The question is at which biaxial strain in the (11-20) plane the strain normal to the plane of ZnTe (wurtzite) reaches 2.651 %, within 0.200 %. I answered it with HSE06 calculations in VASP. The set of possible settings is fixed: -3, -1.5, +1.5 and +3 %.

Starting at +1.5 %, the result is -1.003 %. So far the value is too low. The next setting follows from the fact that a crystal that is stretched in a plane usually gets thinner across it, which points to -1.5 %. Its result is 1.175 %. A linear estimate from the last two points puts the target near -3.5 %. The closest setting that can be run is -3 %, and it gives 2.604 %. The value is acceptably close to 2.651 %, so no further runs are needed.